**Searching crystals of space group P3m1 that contain sulfur for a set maximum zone-centre phonon frequency without LO shift**

The task was to find, among 12 crystals of space group P3m1 that contain sulfur, one whose maximum zone-centre phonon frequency without LO shift was 404.8 cm⁻¹ within 5.0 cm⁻¹. Candidates were calculated one at a time with rVV10 in the unnamed code. Earlier calculations had given the bulk modulus for every candidate, as listed below.

| candidate | bulk modulus (GPa) |
|---|---|
| HfSnSe2S2 | 36 |
| Pt2TeSe2S | 54 |
| TaW3Se2S6 | 57 |
| VW3Se2S6 | 56 |
| Zr4Te3Se3S2 | 35 |
| TiSnSe2S2 | 37 |
| Re4Te5S3 | 39 |
| CrMo3Se4S4 | 53 |
| WSnSe2S2 | 42 |
| GeSnSeS3 | 37 |
| Hf2TeSe2S | 34 |
| W4Te3Se3S2 | 48 |

For crystals of space group P3m1 that contain sulfur, a higher bulk modulus had mostly come with a higher maximum zone-centre phonon frequency without LO shift in earlier results, so the search followed that trend.

The first candidate was Hf2TeSe2S, with a maximum zone-centre phonon frequency without LO shift of 280.7 cm⁻¹. Since the result was too low, we chose VW3Se2S6, with a higher bulk modulus of 56 GPa. It gave 408.6 cm⁻¹. This crystal was the one sought, which ended the search.